A crystal with a chosen elastic constant C11 from among crystals that contain nitrogen

We seek, among 13 crystals that contain nitrogen, a crystal with an elastic constant C11 of 326 GPa to within 10 GPa. Each candidate is calculated in turn with MACE-MPA-0, using MACE 0.3.16.

Earlier calculations provide the formation energy for every candidate, as collected below.

| candidate | structure | formation energy (eV/atom) |
|---|---|---|
| Zr3Ge3N8 | R3 | −0.59 |
| AlGa4N5 | R3m | −0.71 |
| Sc2Ga5InN8 | P-42m | −0.66 |
| Zn2InPN4 | I-4 | −0.28 |
| Ti2NbN3 | P-3m1 | −1.53 |
| In2PN | P-4m2 | 0.03 |
| YScIn2N4 | R-3m | −0.75 |
| Nb5CN4 | P-6m2 | −0.88 |
| ScInN2 | R-3m | −0.82 |
| ScAl5N6 | P3m1 | −1.43 |
| Zr4C3N | Pm-3m | −1.13 |
| Hf2TiC2N | P3m1 | −1.27 |
| SiGe5N8 | R-3m | −0.16 |

Earlier results for crystals that contain nitrogen show that those with a higher formation energy mostly have a lower elastic constant C11. This guides the choice among the candidates. We begin with ScAl5N6, for which the calculation gives 342 GPa. Since the result exceeds the target, we turn to a higher formation energy and take Hf2TiC2N, with −1.27 eV/atom, which gives 526 GPa. The result for Hf2TiC2N has moved away from the target, against the rule of thumb, so the formation energy cannot be all that counts. The search nevertheless goes on. Since the result exceeds the target, we turn to a higher formation energy and take Sc2Ga5InN8, with −0.66 eV/atom, which gives 180 GPa. A straight line through the last two results puts the target at a formation energy of about −0.92 eV/atom. Of the candidates left, Nb5CN4 comes nearest, with −0.88 eV/atom, and it gives 580 GPa. Taking the last two results as lying on a straight line, one expects the target near a formation energy of −0.74 eV/atom. We therefore calculate YScIn2N4, whose formation energy of −0.75 eV/atom is the closest left, and obtain 285 GPa. On a linear estimate from the last two results, the target corresponds to a formation energy of roughly −0.77 eV/atom. The closest remaining candidate is ScInN2, at −0.82 eV/atom, which yields 335 GPa. The search is complete with ScInN2, whose value of 335 GPa is close enough to 326 GPa.